# The hunt through crystals that contain yttrium for a given effective electron mass

Which of 11 crystals that contain yttrium has an effective electron mass of 1.66 mₑ, within 0.03 mₑ? To find out, the effective electron mass is calculated with PBEsol in Quantum ESPRESSO, one candidate at a time. From earlier calculations, the band gap of each candidate is already known:

```
candidate    structure  band gap (eV)
YGaIn2N4            Pm          0.647
YScAl2O6         Fm-3m          1.782
LaYAl2O6           R-3          4.592
YScIn2N4            Cm          1.218
Y2AsPO8          I-4m2          4.186
CaY2Te3Se           Pm          0.305
LaYAl2O6        P4/mmm          3.089
YScO3             P3m1          3.652
YGaN2         I4_1/amd          1.557
Y2Al4GaInN8       C2/m          0.822
YScAl2O6         P-3m1          3.910
```

Among crystals that contain yttrium, a larger band gap has mostly gone with a larger effective electron mass in earlier results, and the search uses this to pick candidates.

We begin with Y2Al4GaInN8. Its effective electron mass comes out as 0.21 mₑ. The result lies below the target. We move to a crystal with a larger band gap, LaYAl2O6 (R-3) (4.592 eV), and get 1.66 mₑ. LaYAl2O6 (R-3) gives 1.66 mₑ, close enough to 1.66 mₑ, and the search is complete after two runs.